This search goes through 13 antimony-doped crystals that contain phosphorus looking for a change in volume per atom of 1.96 % (tolerance 0.08 %). Each candidate is calculated on its own, using PBEsol in the unnamed plane-wave code. From earlier calculations we already know the distance to the site's neighbours for every candidate. Here they are:

```
candidate    crystal structure                      defect  mean distance to neighbours (Å)
Al4CdP4Se                  R3m  Sb-doped, cell of 40 atoms                             2.68
SnP                  rock salt  Sb-doped, cell of 32 atoms                             2.76
CdSiP2                   I-42d  Sb-doped, cell of 32 atoms                             2.57
MoP                    WC type  Sb-doped, cell of 36 atoms                             2.60
AlGaAsP                     Pm  Sb-doped, cell of 48 atoms                             2.59
Ca3Zn2Cu2P4              P-3m1  Sb-doped, cell of 33 atoms                             2.49
Mg2Si2AsP3                  C2  Sb-doped, cell of 32 atoms                             2.64
Zn2PN3                  Cmc2_1  Sb-doped, cell of 36 atoms                             2.31
Ga5As3P2                   R3m  Sb-doped, cell of 40 atoms                             2.56
AlSiP3                    Pnma  Sb-doped, cell of 40 atoms                             2.53
Cu2AgPS4                Pmn2_1  Sb-doped, cell of 32 atoms                             2.53
BP                    wurtzite  Sb-doped, cell of 72 atoms                             2.16
Na2Ge3P3                  C2/m  Sb-doped, cell of 48 atoms                             2.65
```

For antimony-doped crystals that contain phosphorus, past results show distance to the site's neighbours and change in volume per atom mostly moving in opposite directions: a larger distance to the site's neighbours, a smaller change in volume per atom. That steers the search.

Starting with Sb-doped MoP: 2.66 %. The last result is above the target, so the search moves to a larger distance to the site's neighbours. Sb-doped Na2Ge3P3, with 2.65 Å, gives 1.15 %. From a straight line through the last two results, we'd want a distance to the site's neighbours near 2.62 Å. Sb-doped Mg2Si2AsP3 comes nearest (2.64 Å) and gives 2.15 %. Search closed after three runs without a hit. Going by the results so far and the rule we used to steer the search, the crystal we want should have a distance to the site's neighbours between 2.64 Å and 2.65 Å, but none of the remaining candidates falls in that window. The closest was Sb-doped Mg2Si2AsP3, at 2.15 %.